Locating a target ionisation energy within a set of films that contain indium

To find a crystal among 11 films that contain indium with an ionisation energy of 5.425 eV (within 0.060 eV), candidates were calculated one after another at the LDA level using CP2K. The crystal structures used in these calculations had previously been relaxed at the PBE level.

The following table collects the band gaps of the candidates, which are known from earlier calculations.

\begin{tabular}{lrrr}
\hline
candidate & crystal structure & film & band gap (eV) \\
\hline
Al2GaInN4(11-20) & P3m1 & 4.9 Å & 0.9 \\
InSb(110) & zinc blende & 11.7 Å & 0.4 \\
In2Te2S(010) & Cm & 6.4 Å & 1.1 \\
AlGaInBSb4(010) & Cm & 4.3 Å & 1.1 \\
In2SbP(110) & – & 8 Å, Sb at the surface & 0.5 \\
AlInO3(11-20) & R3c & 5.2 Å & 1.4 \\
LaInCu2O4(010) & C2/m & 5.5 Å & 0.9 \\
Al2GaIn2Sb5(100) & Imm2 & 6.8 Å & 0.3 \\
ScInCdO4(11-20) & R3m & 7.0 Å & 1.4 \\
AlGaIn2N4(11-20) & P3m1 & 8.4 Å & 0.7 \\
InP(110) & – & 8 Å, P at the surface & 1.1 \\
\hline
\end{tabular}

For films that contain indium, earlier results indicate that the ionisation energy is mostly higher where the band gap is larger. We use this to guide the choice. For the first candidate, ScInCdO4(11-20), the calculation gives 5.999 eV. As the result is too high, In2Te2S(010) was taken next because of its smaller band gap, 1.1 eV, and it gives 5.400 eV. As this value agrees with 5.425 eV within the tolerance, this is the crystal sought, and the search ends here.